The task is to find a transverse speed of sound of 1.30 km/s, within 0.08 km/s, among 12 crystals that contain strontium. Candidates are calculated one at a time using r2SCAN in VASP.

Known values of the mean nearest-neighbour distance, from earlier calculations, are as follows:

| candidate | structure | mean nearest-neighbour distance (Å) |
|---|---|---|
| SrPbO3 | cubic perovskite | 2.29 |
| SrCa2AsBr3 | P4/mmm | 3.01 |
| SrI2 | fluorite | 3.48 |
| SrAlSiH | P3m1 | 2.11 |
| SrZrO3 | Pnma | 2.19 |
| SrCaO2 | P-3m1 | 2.49 |
| SrS | rock salt | 3.02 |
| SrAs2O6 | P-31m | 1.92 |
| SrCaTe2 | P4/mmm | 3.28 |
| SrZrO3 | P4/mbm | 2.20 |
| SrCa3 | Cu3Au type | 4.04 |
| Sr3SiS | Imma | 2.95 |

Earlier results for crystals that contain strontium show that those with a larger mean nearest-neighbour distance mostly have a lower transverse speed of sound. This guides the choice of candidates.

Starting with SrAs2O6, we obtain 3.69 km/s. Since the value is above the target, we turn to SrI2, with a larger mean nearest-neighbour distance of 3.48 Å. It returns 1.26 km/s. This is within the tolerance, so this crystal is the one sought.